At which strain along [11-20] under uniaxial stress does NbW2Mo3C6 (P3m1) reach a mean nearest-neighbour distance of 2.1973 Å, within 0.0004 Å? We answer this with PBE calculations in VASP. The available settings are 0, +1.5, +3 and +4.5 %, and runs are limited to these.

First, at 0 %: 2.1997 Å.

Starting from an extreme setting left just one direction open once the first value proved too high. Next in line is +3 %, which yields 2.1943 Å.

The linear estimate from the last two runs is about +1.3 %. At +1.5 %, the nearest setting available, the result is 2.1971 Å.

That is close enough to the target of 2.1973 Å, and the search stops here.